Density of Zn3TlAs2P (P-6m2) as a function of biaxial strain in the (0001) plane

At which biaxial strain in the (0001) plane does the density of Zn3TlAs2P (P-6m2) reach 6.237 g/cm³, within 0.007 g/cm³? PET-OMat-S calculations in UPET are used to find out. Runs are restricted to -1, -0.5, 0, +0.5 and +1 %, with no intermediate settings possible.

Starting from 0 % gives 6.168 g/cm³.
The value so far is too low. Since stretching a crystal usually lowers its density, the next run uses -0.5 %, which gives 6.201 g/cm³.
The last two runs, joined by a straight line, point to about -1.05 %. At -1 %, the nearest setting available, the result is 6.240 g/cm³.
The tolerance is met, and the search concludes.